The exercise asked which of 8 crystals of space group P-6m2 that contain arsenic had a maximum zone-centre phonon frequency without LO shift of 300 cm⁻¹, within 6 cm⁻¹. The maximum zone-centre phonon frequency without LO shift was calculated with PET-MAD-S 1.6 in UPET 0.3.1, one candidate at a time.

For every candidate, the mean atomic mass had been known beforehand. The table below gave it.

| candidate | mean atomic mass (u) |
|---|---|
| Y2AlAs3 | 71.59 |
| Y2GaAs3 | 78.72 |
| Lu2AlAs3 | 100.28 |
| Y2TlAs3 | 101.16 |
| Y2InAs3 | 86.23 |
| InAsS2 | 63.47 |
| Nb2AsP | 72.93 |
| Sr2Ag2BiAs | 112.48 |

For crystals of space group P-6m2 that contain arsenic, earlier results indicated that a higher mean atomic mass mostly went with a lower maximum zone-centre phonon frequency without LO shift. We used this to choose among the candidates.

Starting with Sr2Ag2BiAs, we found a maximum zone-centre phonon frequency without LO shift of 166 cm⁻¹. The last value fell short of the target, so Y2GaAs3, with its lower mean atomic mass of 78.72 u, was calculated next, giving 217 cm⁻¹. The value lay below the target, so the search moved to a lower mean atomic mass. For InAsS2, with 63.47 u, the calculation gave 334 cm⁻¹. Treating the last two results as lying on a straight line suggested a mean atomic mass of about 67.90 u, so Y2AlAs3, with 71.59 u, was calculated next, yielding 301 cm⁻¹. This crystal met the target within the tolerance, and the search ended after four runs.